# Finding the biaxial strain in the (001) plane that gives Zn3Te2Se (Cmc2_1) a chosen density

For Zn3Te2Se (Cmc2_1), we look for the biaxial strain in the (001) plane at which the density comes to 5.182 g/cm³, within 0.020 g/cm³. Each run is a calculation with PBE+D3 in SIESTA 5.4.2. Calculations are available only at the following settings: 0, +1.5, +3 and +4.5 %.

Our starting point is 0 %, which gives 5.388 g/cm³.

The value so far is too high. Since stretching a crystal usually lowers its density, the next setting should lie on the side this indicates, so we try +1.5 %. It gives 5.282 g/cm³.

A linear estimate from the last two runs puts the target at about +2.9 %. The nearest setting we can use is +3 %, and it gives 5.180 g/cm³.

The result lies within the tolerance, so no further runs are needed.